Adjustment of strain along [1-100] under uniaxial stress for a prescribed volume per atom of Zr2SN2 (P6_3/mmc)

Calculations with PET-MAD-S 1.6 in UPET were used to determine the strain along [1-100] under uniaxial stress at which the volume per atom of Zr2SN2 (P6_3/mmc) reaches 14.537 Å³, within 0.010 Å³. No settings other than -3, -1.5, 0, +1.5 and +3 % were considered in the calculations.

First, a run at 0 % is performed, giving 14.596 Å³.

The next run used −1.5 %, which gave 14.534 Å³. This setting was chosen on the side indicated by physics, since stretching a crystal usually gives it more volume and the preceding value was too high. The target 14.537 Å³ is thereby reached within the tolerance, and no further runs were made.